## Screening crystals of two elements for a target minimum optical phonon frequency

Which of 11 crystals of two elements has a minimum optical phonon frequency of 402.3 cm⁻¹, within 9.0 cm⁻¹? The minimum optical phonon frequency is calculated with r2SCAN+D3(BJ) in GPAW 26.7.0, one candidate at a time. Listed below is the volume per atom for each candidate, taken from earlier calculations.

| candidate | volume per atom (Å³) |
|---|---|
| CdCl2 (R-3m) | 24.55 |
| InP (wurtzite) | 25.31 |
| Li2Te (antifluorite) | 22.50 |
| AlSe (C2/m) | 26.02 |
| Bi2S3 (R-3m) | 26.05 |
| HgCl (I4/mmm) | 27.13 |
| ZrS2 (CdI2 type) | 22.60 |
| AsI3 (R-3) | 38.28 |
| PtTe2 (CdI2 type) | 24.50 |
| SiH (P-3m1) | 15.81 |
| MgCl2 (CdI2 type) | 21.84 |

For crystals of two elements, a larger volume per atom has mostly gone with a lower minimum optical phonon frequency in earlier results. The choice is guided by that. A first calculation, for PtTe2, returns 102.5 cm⁻¹. Below target, so the search moves to a smaller volume per atom: SiH at 15.81 Å³ gives 397.4 cm⁻¹. After two runs, SiH gives 397.4 cm⁻¹, which meets the target of 402.3 cm⁻¹.